The question addressed was at what pressure the volume per atom of FeW (Cmmm) would be 13.14 Å³, with a tolerance of 0.03 Å³. It was answered by a series of PBEsol calculations in Quantum ESPRESSO 7.5. No settings other than 0, 5, 10 and 15 GPa could be used for the runs.

At 0 GPa, the initial calculation yielded 13.36 Å³. The current value was too high, and because pressure lowers the volume per atom, the search turned to the side this implied. At 5 GPa the result was 13.12 Å³. The value was within the tolerance, so the search concluded after two runs. Exactly 13.14 Å³ would be reached, by interpolation between the runs, at about 4.58 GPa.